# Screening crystals that contain scandium for a given value of minimum direct gap

The task is to find, among 13 crystals that contain scandium, a crystal whose minimum direct gap lies within 0.1 eV of 0.5 eV. Candidates are calculated one after the other with PBE in VASP 6.6.1. The crystal structures had been relaxed with r2SCAN before these calculations. The following table lists the candidates and their mean atomic masses, which are already known.

```
candidate,structure,mean atomic mass (u)
Sr2ScNbO6,P4/mmm,40.91
ScIn3N4,Pc,55.68
YScInN3,I4mm,48.45
YScO3,R-3c,36.37
Sc2TaNbO8,Immm,40.98
YScO3,cubic perovskite,36.37
ScAlN2,P-6m2,24.99
Sc2AsPO8,I-4m2,26.98
Sc2AlGaO6,Cm,28.26
Sc2GeTe2Se2,I-4m2,82.24
YScO3,I4/mcm,36.37
ScAlN2,I-42d,24.99
Sc4AlGaN6,C2/m,30.05
```

Since earlier results for crystals that contain scandium show that those with a higher mean atomic mass mostly have a smaller minimum direct gap, the mean atomic mass of each candidate offered a guide to where its minimum direct gap would lie.

The search starts with ScIn3N4, which gives a minimum direct gap of 0.9 eV.

This is too high, so a crystal with a higher mean atomic mass is next: Sc2GeTe2Se2, whose mean atomic mass is 82.24 u. It gives 0.5 eV.

This matches the target of 0.5 eV, so the search stops with this crystal.